### Maximum zone-centre phonon frequency without LO shift across crystals that contain tantalum: a screening study

The question is which of 16 crystals that contain tantalum has a maximum zone-centre phonon frequency without LO shift of 729.26 cm⁻¹, within 30.00 cm⁻¹. The maximum zone-centre phonon frequency without LO shift is calculated for one candidate at a time with PBEsol in the unnamed plane-wave code.

For each candidate, the mean nearest-neighbour distance is already known from earlier calculations:

| candidate | mean nearest-neighbour distance (Å) |
|---|---|
| TaNbP2 (Pmma) | 2.5155 |
| TaNb3O8 (Cmmm) | 2.0117 |
| Ta2Ru (I4/mmm) | 2.7391 |
| TiTaWC3 (I4mm) | 2.1260 |
| TaAlN2 (P3m1) | 1.9403 |
| Ta3Mo5 (Im-3m) | 2.7528 |
| LuTaO4 (C2/c) | 1.9549 |
| Ta2P3 (P-6m2) | 2.3561 |
| Ti2TaMoSi4 (Pmm2) | 2.5950 |
| TaW7 (Im-3m) | 2.7423 |
| TiTaNb2C4 (P3m1) | 2.0958 |
| LuTaSi2O8 (I-4m2) | 1.7146 |
| Ta2WMoN4 (Pmm2) | 2.1875 |
| TaPb2BiO6 (P4/mmm) | 2.2217 |
| LuMg2TaO6 (P4/mmm) | 2.1076 |
| Ta3In (P4/mmm) | 2.8504 |

The choice draws on earlier results for crystals that contain tantalum: those with a larger mean nearest-neighbour distance mostly show a lower maximum zone-centre phonon frequency without LO shift.

The search opens with Ta2P3, which gives 532.56 cm⁻¹.

Too low. Next comes LuMg2TaO6, whose mean nearest-neighbour distance is smaller, at 2.1076 Å, and its result is 846.35 cm⁻¹.

From a linear estimate through the last two results, the target lies near a mean nearest-neighbour distance of 2.2003 Å. The closest remaining candidate is Ta2WMoN4, at 2.1875 Å, which gives 604.90 cm⁻¹.

A straight line through the last two results puts the target at a mean nearest-neighbour distance of about 2.1463 Å. Of those left, TiTaWC3 comes nearest (2.1260 Å), and it gives 711.88 cm⁻¹.

This crystal is the one the search was looking for, found after four runs.